# Tuning the volume per atom of HgSe (zinc blende) by biaxial strain in the plane normal to [111]

This search looks for the biaxial strain in the plane normal to [111] that gives HgSe (zinc blende) a volume per atom of 29.46 Å³, with a tolerance of 0.02 Å³. All runs use r2SCAN in the unnamed plane-wave code. The available settings are limited to -1.02, -0.96, -0.24 and 0 %.

At 0 %, the first result is 29.56 Å³.

It is known that stretching a crystal usually gives it more volume. The value so far being too high, -0.24 % was chosen next and gave 29.47 Å³.

This lies within the tolerance of the target, so the search ends.